Calculations with r2SCAN in the unnamed plane-wave code were used to find the biaxial strain in the (0001) plane at which Al2AsP (P3m1) has a mean nearest-neighbour distance of 2.3808 Å, within 0.0020 Å. The settings at which runs are possible are limited to -2, -1, 0, +1 and +2 %.

The first run, at 0 %, gave 2.3974 Å.

Because the result so far was too high and stretching a crystal usually moves its atoms apart, -2 % was chosen next. It gave 2.3802 Å.

The target of 2.3808 Å is met within the tolerance, so no further runs were needed.

Exactly 2.3808 Å would be obtained at about -1.93 %, as estimated by interpolation between the runs.